This section looks for one among 13 crystals of three elements with a mean nearest-neighbour distance of 2.1407 Å, within 0.0400 Å. Candidates are calculated one at a time with PET-OMat-S in UPET 0.3.1.

The mean atomic mass is already known for all candidates. It is given in the table below.

```
candidate,structure,mean atomic mass (u)
SnBi2Te4,I-4m2,149.58
Cd2BiCl,P-6m2,117.31
TiMnO3,R-3,30.16
Na3BiO4,I-42m,42.74
NiCuRu2,R3m,81.09
VAlCo2,Heusler,48.95
CrFeAs4,P2/m,67.92
Sc3RuC4,Immm,35.50
Nb4CN,P2_1/m,66.27
Hf2VC3,C2/m,73.99
AlB3As4,P-43m,44.89
Si3PbC4,P3m1,42.44
Li3VF6,R-3,18.57
```

The choice is guided by earlier results. For crystals of three elements, those with a higher mean atomic mass mostly show a larger mean nearest-neighbour distance.

The search begins with Nb4CN, which gives 2.1890 Å. The result is too high. The next candidate is VAlCo2, with a lower mean atomic mass of 48.95 u. It gives 2.4909 Å. Against the rule of thumb, VAlCo2 moved the result away from the target. So the mean atomic mass is only a rough guide. The search goes on. Since the result is too high, the next candidate has a lower mean atomic mass. I chose TiMnO3 (30.16 u), which gives 1.9394 Å. On a straight line through the last two points, the target lies at a mean atomic mass of about 37.02 u. Sc3RuC4, with 35.50 u, is nearest among those left. Its result is 1.8874 Å. For Sc3RuC4, the value moved away from the target, against the rule. The mean atomic mass alone does not decide the result. The search continues. To bring the value up, AlB3As4 is next, as its mean atomic mass is higher (44.89 u). The result is 2.1790 Å. This crystal fits. Five runs were made in all.